Effective electron mass across a set of crystals that contain yttrium

Which of 9 crystals that contain yttrium has an effective electron mass of 0.6 mₑ, within 0.1 mₑ? The effective electron mass is calculated with PBEsol in GPAW 26.7.0, one candidate at a time. The structures used here had been relaxed with r2SCAN in a previous step. Values of the minimum direct gap for all candidates were available from earlier calculations and are collected below.

```
candidate,structure,minimum direct gap (eV)
Y2Mg3Bi4,P-43m,1.3
YGa2InN4,I-4,1.6
YScGa2N4,I-4,2.7
YAlGa2N4,I-4,2.5
YAlO3,P3m1,2.9
YScInN3,C2/m,1.0
YAgO2,R-3m,3.1
Y2O3,P-3m1,4.4
Y2Mg3As4,P-43m,1.6
```

Earlier results for crystals that contain yttrium show that those with a larger minimum direct gap mostly have a larger effective electron mass. This trend guides the choice of candidates.

A first calculation for YAlGa2N4 gives 0.3 mₑ. Below the target, the search moves to a larger minimum direct gap and takes YAgO2 (3.1 eV). This gives 0.6 mₑ. This result lies within the tolerance, so this crystal is the one looked for.